Which of 10 films that contain indium has a surface energy of 0.519 J/m², within 0.030 J/m²? The surface energy is calculated for one candidate at a time with PET-MAD-S 1.6 in UPET 0.3.1.

The mean nearest-neighbour distance of each candidate is known from previous calculations:

| candidate | crystal structure | film | mean nearest-neighbour distance (Å) |
|---|---|---|---|
| In2TeS(100) | Pmn2_1 | 4.3 Å | 2.6223 |
| Sc2AlIn2N5(010) | Imm2 | 6.9 Å | 2.1813 |
| InP(10-10) | wurtzite | 3.6 Å | 2.4843 |
| InBSb2(11-20) | P3m1 | 8.1 Å | 2.4068 |
| Sc5InN6(100) | C2/m | 14.3 Å | 2.1698 |
| In3SbP2(11-20) | P3m1 | 4.3 Å | 2.5475 |
| GaIn2BiSb2(010) | Imm2 | 6.9 Å | 2.7764 |
| InAuSn(110) | I4mm | 11.6 Å | 2.7846 |
| GaInAsP(11-20) | P3m1 | 8.3 Å | 2.4112 |
| Al2In3Sb3As2(11-20) | R3m | 4.4 Å | 2.5882 |

Trend from earlier results, limited to films that contain indium: larger mean nearest-neighbour distance, mostly lower surface energy. Candidates are picked accordingly. The first candidate is InAuSn(110), with a calculated surface energy of 0.328 J/m². The result falls short of the target. Next is a crystal with a smaller mean nearest-neighbour distance, GaIn2BiSb2(010) (2.7764 Å), which gives 0.466 J/m². The value is below the target, so In2TeS(100) comes next. Its mean nearest-neighbour distance, 2.6223 Å, is smaller, and its result is 0.226 J/m². With In2TeS(100), the result went the wrong way, so the mean nearest-neighbour distance is not all that counts. The search goes on from here. Since the value is below the target, a candidate with a smaller mean nearest-neighbour distance follows: In3SbP2(11-20), at 2.5475 Å. Result: 0.467 J/m². Linear estimate: mean nearest-neighbour distance about 2.5314 Å. Nearest remaining candidate: InP(10-10), at 2.4843 Å. Result: 0.502 J/m². This crystal meets the criterion, so no further candidates are checked.